### Finding the biaxial strain in the (110) plane that gives Sr2SnO4 (I4/mmm) a target in-plane stress

We look for the biaxial strain in the (110) plane at which Sr2SnO4 (I4/mmm) has an in-plane stress of -1.96 GPa, within 0.30 GPa, and run rigid-ion Morse calculations in LAMMPS 22 Jul 2025 to find it. Runs exist only at the following settings: -1.6, -0.8, +0.8 and +1.6 %.

Starting at +1.6 %, the calculation gives 3.20 GPa. Because the value is too high and more stretching needs more tensile stress, the search chooses +0.8 % next. That run returns 1.66 GPa.

A straight line through the last two runs reaches the target at about -1.08 %. The nearest available setting is -0.8 %, which gives -1.78 GPa. This lies within the tolerance, so the search stops.